The maximum gap near the Fermi level of 10 point defects in crystals that contain selenium is computed candidate by candidate at the vdW-DF-cx level in SIESTA 5.4.2 until a value of 0.204 eV within 0.040 eV is obtained.

Values of the change in volume per atom from earlier calculations are given below for all candidates.

<table>
<tr><th>candidate</th><th>crystal structure</th><th>defect</th><th>change in volume (%)</th></tr>
<tr><td>W2TeSe3</td><td>P3m1</td><td>16.7% Sb</td><td>−0.38</td></tr>
<tr><td>Zn2SeS</td><td>P3m1</td><td>16.7% Al</td><td>1.79</td></tr>
<tr><td>Zn4CdSe2S3</td><td>R3m</td><td>As-doped, cell of 30 atoms</td><td>−0.26</td></tr>
<tr><td>Mg4TeSeS2</td><td>P3m1</td><td>12.5% As, −2% biaxial strain in the (0001) plane</td><td>0.70</td></tr>
<tr><td>Al4Se3S</td><td>R3m</td><td>Ga-doped, cell of 32 atoms</td><td>−0.06</td></tr>
<tr><td>Cd2TeSe</td><td>R3m</td><td>S-doped, cell of 28 atoms</td><td>−0.97</td></tr>
<tr><td>In2SeS</td><td>R3m</td><td>As-doped, cell of 28 atoms</td><td>0.49</td></tr>
<tr><td>Mg5ZnSe6</td><td>Cmmm</td><td>8.33% Br</td><td>1.65</td></tr>
<tr><td>ZrSe2</td><td>CdI2 type</td><td>25% Lu, +0.75% biaxial strain in the (0001) plane</td><td>−0.76</td></tr>
<tr><td>HfSeS</td><td>P3m1</td><td>11.1% Ga, +1% biaxial strain in the (0001) plane</td><td>−0.74</td></tr>
</table>

Among point defects in crystals that contain selenium, a larger maximum gap near the Fermi level has mostly been found together with a larger change in volume per atom in earlier work. The selection is guided accordingly.

Zn2SeS with 16.7% Al is calculated first and gives 1.139 eV.

A smaller change in volume per atom is sought next because the value is too high, and Ga-doped Al4Se3S, with a change in volume per atom of −0.06 %, gives 1.137 eV.

As the result is too high, ZrSe2 with 25% Lu is calculated next, its change in volume per atom of −0.76 % being smaller. It yields 0.294 eV.

Since this result is too high, a crystal with a smaller change in volume per atom is selected next: S-doped Cd2TeSe, with −0.97 %, which gives 0.204 eV.

This result is within the tolerance, so this crystal was identified as the one sought.